For HfTi3O8 (C222), which biaxial strain in the (100) plane brings the density to 5.148 g/cm³, within 0.010 g/cm³? We calculate it with PBEsol, using VASP 6.6.1. The settings we can actually compute are -3, -1.5, 0, +1.5 and +3 %, and no others.

Starting from 0 %, we obtain 5.209 g/cm³.

The current value is too high, and stretching a crystal usually lowers its density. So the next run uses +1.5 %. The result is 5.144 g/cm³.

That is within the tolerance, so the search stops here.

Between the runs, a setting of about +1.41 % would hit 5.148 g/cm³ exactly.